This memo tracks a search: for Bi (R-3m), what share of Bi replaced by As brings the volume per atom to 27.007 Å³ within 0.700 Å³? Each run uses r2SCAN+D3(BJ) in VASP. The settings available for runs are 0, 12.5, 62.5 and 100 %, and only those.

Starting point: 100 %, which gives 21.606 Å³. The starting run used an end-of-range setting, and the result undershot. Only one side is left to try, so 62.5 % comes next, with a result of 26.716 Å³. That result is within the tolerance, which wraps up the search after two runs.